**Searching crystals of three elements for a chosen effective hole mass**

Which of 10 crystals of three elements has an effective hole mass of 0.24 mₑ, within 0.05 mₑ? To find out, we calculate the effective hole mass with PBEsol in VASP 6.6.1, one candidate at a time.

Earlier calculations already give the band gap of each candidate, as listed below.

| candidate | structure | band gap (eV) |
|---|---|---|
| SrCa2N2 | P-3m1 | 1.6 |
| La5AlO9 | P3m1 | 2.4 |
| CdSiP2 | I-42d | 1.2 |
| CdZnS2 | R3m | 1.3 |
| LiAg5I6 | P31m | 1.6 |
| Mg3SbH3 | Pm-3m | 1.3 |
| ScSbO3 | R3m | 3.3 |
| GeSeS | P1 | 1.7 |
| LiCu7O4 | P2/m | 0.8 |
| Mg5TeS4 | I-4m2 | 1.6 |

Previous results give us a rule of thumb for crystals of three elements. When their band gap is larger, their effective hole mass is mostly larger too, and this guides the choice. The search begins with ScSbO3, giving 1.67 mₑ. The value lies above the target. A crystal with a smaller band gap should help, so La5AlO9 (2.4 eV) is next, giving 4.13 mₑ. Contrary to the rule of thumb, La5AlO9 takes us further from the target. The band gap is clearly not the whole story, but the search continues. Since the result was too high, the next candidate was chosen with a smaller band gap. This was CdSiP2 (1.2 eV), which gave 0.26 mₑ. This is the crystal we were looking for.